We want a crystal with an ionisation energy of 8.3 eV, within 0.2 eV, from a list of 13 films with (100) faces. Method: HSE06@PBE, program: GPAW 26.7.0, one candidate per run. Structures come from an earlier relaxation with PBE.

Each candidate's band gap is known from previous calculations and listed below.

| candidate | crystal structure | film | band gap (eV) |
|---|---|---|---|
| AlGaO3(100) | C2/m | 5.9 Å | 4.704 |
| Si5Ge(100) | Imm2 | 7.8 Å, H-capped | 1.900 |
| GaAlP2(100) | P-4m2 | 5.8 Å | 1.179 |
| InHO2(100) | Pmn2_1 | 10.0 Å | 3.044 |
| Si3Ge2(100) | C2/m | 5.7 Å, H-capped | 2.301 |
| Rb2S3(100) | Cmc2_1 | 11.3 Å | 2.410 |
| Zn2CdSeS2(100) | Imm2 | 4.0 Å | 3.294 |
| Na5I2Cl3(100) | C2/m | 18.4 Å | 4.461 |
| SiO2(100) | P4_12_12 | 5.1 Å | 7.532 |
| BaClF(100) | P4/nmm | 4.4 Å | 6.889 |
| As2Te3(100) | C2/m | 20.9 Å | 0.864 |
| MgF2(100) | rutile | 11.7 Å | 8.606 |
| SrI2(100) | Pnma | 6.3 Å | 4.912 |

In earlier results for films with (100) faces, those with a larger band gap mostly showed a higher ionisation energy. So we lean on the band gap when choosing.

Starting with SrI2(100): 7.0 eV. Too low, so we chose BaClF(100), with a larger band gap of 6.889 eV. It gives 8.4 eV. This is the crystal we were looking for, found after two runs.